# ZnSe (zinc blende): choice of share of Se replaced by Te for a target lattice parameter a

At what share of Se replaced by Te does the lattice parameter a of ZnSe (zinc blende) reach 6.00 Å, within 0.02 Å? Calculations with LDA in Quantum ESPRESSO answer this. No setting other than 0, 25, 50, 75 and 100 % is open for a run.

The first run, at 0 %, gives 5.56 Å. The first run sat at the edge of the available settings. It came out too low. Settings on only one side are left to try. The run with 25 % gives 5.68 Å.

The last two points, joined by a straight line, meet the target at about 92 %. The closest setting on offer is 100 %. There the value is 6.00 Å. This is within the tolerance of the target. The search ends.